**Finding the share of As replaced by P that gives GaAs (zinc blende) a target maximum zone-centre vibration frequency**

For GaAs (zinc blende), we look for the share of As replaced by P that gives a maximum zone-centre vibration frequency of 320.9 cm⁻¹ within 4.0 cm⁻¹, using PBE calculations in VASP 6.6.1. Runs are possible only at 0, 25, 50, 75 and 100 %, and the search therefore stays within this set.

We begin with a run at 100 %. It gives 348.4 cm⁻¹.

The value from the first run is too high. That run used an extreme setting, so the search moves to the one side left open and tries 50 %. The result is 331.5 cm⁻¹.

A straight line through the last two runs reaches the target at about 19 %. The nearest available setting is 25 %, and it gives 321.9 cm⁻¹.

This lies within the tolerance, and the search ends after three runs.

The table below lists all runs described above, in the order in which we make them.

```
share replaced (%),max. vibration at Γ (cm⁻¹)
100,348.4
50,331.5
25,321.9
```